# Finding the pressure that gives TaCo2Ir (P4/mmm) the wanted density

Question: at which pressure does TaCo2Ir (P4/mmm) reach a density of 16.58 g/cm³, to within 0.04 g/cm³? The answer comes from PBEsol calculations run in VASP. Keep in mind that results exist only at 0, 5, 10 and 15 GPa.

Starting at 0 GPa, we get 16.06 g/cm³.

The value so far is too low. Since pressure raises the density, the next setting to try is 5 GPa, which gives 16.33 g/cm³.

From the last two runs, a linear estimate gives roughly 9.6 GPa. The next run is at 10 GPa, the nearest available, and gives 16.57 g/cm³.

That is within the tolerance, so the search stops here.